This entry records a search for the strain along [111] under uniaxial stress that brings the band gap of LaAlO3 (cubic perovskite) to 3.204 eV, with a tolerance of 0.010 eV. Each run uses LDA in VASP. Results can only be obtained for -4.5, -3, -1.5 and 0 %.

The first run, at 0 %, gives 3.481 eV. With the first result too high at an end of the range, only one side of the settings was left to try. Setting −1.5 % came next and yielded 3.437 eV. The change was in the right direction but insufficient. At −3 %, further along, the result is 3.322 eV. On a linear estimate from the two latest runs, the target lies near −4.5 %. The nearest setting is −4.5 %, giving 3.201 eV. The result is within the tolerance, and no further runs are needed.